Finding the biaxial strain in the (001) plane that gives Nb5VN3 (Cm) a chosen density

The question here is at which biaxial strain in the (001) plane the density of Nb5VN3 (Cm) reaches 8.01 g/cm³, within 0.01 g/cm³. We answer it with PBE calculations in VASP. Keep in mind that runs are possible only at -1.5, -0.75, 0, +0.75 and +1.5 %, and at no other setting.

At 0 %, our first calculation comes out at 7.87 g/cm³.

The value so far is too low. We know that stretching a crystal usually lowers its density, so the next setting should be on the side this points to. That is -1.5 %, and it gives 8.01 g/cm³.

This is close enough to 8.01 g/cm³, and we can stop after two runs.